At which pressure does the volume per atom of GaAlP2 (P-4m2) reach 19.826 Å³, within 0.060 Å³? Calculations with PBEsol in ABINIT answer this. We can run the calculation at 0, 1.5, 3 and 4.5 GPa only.

At 4.5 GPa, the first run gives 19.358 Å³. The current value is too low. Physics tells us that pressure lowers the volume per atom. This points to 1.5 GPa, which gives 19.959 Å³. The results at 1.5 GPa and 4.5 GPa bracket the target. The next run is at 3 GPa, which lies in between. It gives 19.647 Å³. The target 19.826 Å³ lies between the results for 1.5 GPa and 3 GPa. Neither result is within the tolerance. The closest is 1.5 GPa, with 19.959 Å³. A straight line between the two results reaches the target at about 2.1 GPa.